Finding the share of Te replaced by Se that gives WSnTe4 (Imma) a chosen lattice parameter a

In this part I wanted to find out at which share of Te replaced by Se the lattice parameter a of WSnTe4 (Imma) reaches 7.02 Å, within 0.02 Å. To answer this I ran calculations with optB88-vdW in CP2K 2026.2. Runs were possible only at 0, 25, 50, 75 and 100 %, so I had to choose from these values.

My first run, at 75 %, gave 7.09 Å. With the value too high and only one point so far, I needed a second run to see the trend. At 25 % I got 7.36 Å. The last step went the wrong way, so I went to 100 % on the other side. This gave 7.03 Å. Since this lies within the tolerance, I took it as the final result and stopped.